Using PBE+D3(BJ) in SIESTA 5.4.2, I calculate the band gap of 12 crystals that contain silicon one at a time until one reaches 1.846 eV within 0.100 eV.

The formation energy of each candidate is known from earlier calculations and is listed below.

| candidate | formation energy (eV/atom) |
|---|---|
| Li2BeSiO4 (Pc) | -2.6468 |
| SiP2O7 (P2_1/c) | -2.1139 |
| Na2BeSiO4 (Pc) | -2.5087 |
| CaCdSi2O6 (C2/c) | -2.6638 |
| SiSeS (Ima2) | -0.5576 |
| SiS2 (P2_1/c) | -0.8578 |
| SiSnC2 (P6_3mc) | 0.4225 |
| MgSiN2 (Pna2_1) | -1.4375 |
| MgSiP2 (Pna2_1) | -0.4055 |
| Si2SeS3 (Cm) | -0.6485 |
| LiAlSi2N4 (I-4) | -1.4119 |
| SiSnC2 (P3m1) | 0.4440 |

Earlier results for crystals that contain silicon show that those with a higher formation energy mostly have a smaller value of band gap. I use this to choose the next candidate. The search begins with SiSnC2 (P6_3mc). Its band gap is 1.080 eV. That is too low, so I take a crystal with a lower formation energy next: MgSiP2, whose formation energy is -0.4055 eV/atom. It gives 1.825 eV. With this crystal the search is complete after two runs.